### Matching a set maximum zone-centre phonon frequency without LO shift within a group of crystals of space group Fd-3m

Goal: a maximum zone-centre phonon frequency without LO shift of 351 cm⁻¹ ± 20 cm⁻¹ among 13 crystals of space group Fd-3m. Candidates are calculated one by one (LDA, SIESTA 5.4.2).

Known mean nearest-neighbour distances of the candidates, from earlier calculations:

\begin{tabular}{lr}
\hline
candidate & mean nearest-neighbour distance (Å) \\
\hline
AlCd & 2.91 \\
SnS2 & 2.57 \\
Bi2O3 & 2.17 \\
SiO2 & 1.61 \\
AlAu & 2.78 \\
AlCu & 2.56 \\
Co3N4 & 1.80 \\
SnTe2 & 2.98 \\
Co & 2.37 \\
LiGa & 2.63 \\
AlAg & 2.76 \\
SnSe2 & 2.72 \\
LiAl & 2.71 \\
\hline
\end{tabular}

The choice is guided by earlier results for crystals of space group Fd-3m: a larger mean nearest-neighbour distance mostly means a lower maximum zone-centre phonon frequency without LO shift.

First: SnSe2, giving 235 cm⁻¹.

Too low, hence AlCu, with mean nearest-neighbour distance 2.56 Å, which is smaller. It gives 342 cm⁻¹.

This matches 351 cm⁻¹ within the tolerance, so this crystal is the one looked for.